Tuning the mean nearest-neighbour distance of SrSnO3 (Imma) by strain along [010] under uniaxial stress

We want to find the strain along [010] under uniaxial stress at which SrSnO3 (Imma) has a mean nearest-neighbour distance of 2.1527 Å, within 0.0006 Å. The runs are done with r2SCAN, using VASP. It is worth stating the constraint explicitly: the only settings available for runs are 0, +1.2, +2.4 and +3.6 %.

The first calculation is done at +1.2 %. It gives 2.1514 Å. The value so far is too low. Since stretching a crystal usually moves its atoms apart, the next setting should lie on the side this indicates, and so we take +3.6 %, which gives 2.1570 Å.

With the target between the values at +1.2 % and +3.6 %, we choose +2.4 %, which sits between them, and get 2.1542 Å. Here the search ends without a match. The settings +1.2 % and +2.4 % are neighbours, and the target of 2.1527 Å falls between their results, but neither result lies within the tolerance. The closer of the two is +1.2 %, at 2.1514 Å. A straight line between the two results would reach the target at about +1.8 %.